# Finding the share of N replaced by P at which MgZnSi2N4 (P2_1) reaches a set lattice parameter a

This search concerns MgZnSi2N4 (P2_1): which share of N replaced by P gives a lattice parameter a of 6.154 Å, within 0.040 Å? Each run is a SevenNet-l3i5 calculation in SevenNet. Only the settings 0, 37.5, 62.5, 75 and 100 % are available, so the search is limited to these values.

The search opens with a run at 62.5 %, which gives 6.267 Å. That is too high. One run does not show which way to go, so a second run follows at 100 %. It gives 6.601 Å. The last step went the wrong way, so the next run is on the other side, at 0 %. It gives 5.290 Å. The target lies between the results at 0 % and 62.5 %, so we run at 37.5 %, which lies between them. It gives 6.046 Å. We end the search without a match. The neighbouring settings 37.5 % and 62.5 % bracket the target of 6.154 Å, yet both miss the tolerance. 37.5 % comes closest, giving 6.046 Å, and a linear estimate puts the target at about 50 %.